## Finding the biaxial strain in the (0001) plane that gives BaCa2F6 (P-3m1) a target density

We want to find the biaxial strain in the (0001) plane at which BaCa2F6 (P-3m1) has a density of 3.935 g/cm³, to within 0.007 g/cm³, using PBEsol in VASP. Runs are only possible at the following settings: -1.6, -0.8, 0, +0.8 and +1.6 %.

A first run at 0 % comes out at 3.967 g/cm³. Our current value is too high. Physics points the way here: stretching a crystal usually lowers its density. Following that, we moved to +1.6 % and obtained 3.898 g/cm³. From a straight line through the previous two points, the target should lie at roughly +0.74 %. Running at the nearest setting, +0.8 %, gives 3.932 g/cm³. The result is within the tolerance, which completes the search after three runs.